Calculations with PET-OMAD-S+D3(BJ), run in UPET 0.3.1, are used here to find the strain along [111] under uniaxial stress that brings the volume per atom of CdTe (zinc blende) to 32.968 Å³ within 0.010 Å³. The search is confined to -1, -0.5, 0, +0.5 and +1 %, as these are the only settings at which runs can be made.

A first calculation is made at -0.5 %. It returns 32.900 Å³. It is well established that stretching a crystal usually gives it more volume. Given that the current value is too low, 0 % is the natural next choice, and it yields 32.964 Å³. This run at 0 % gives 32.964 Å³, close enough to 32.968 Å³. The search took two runs.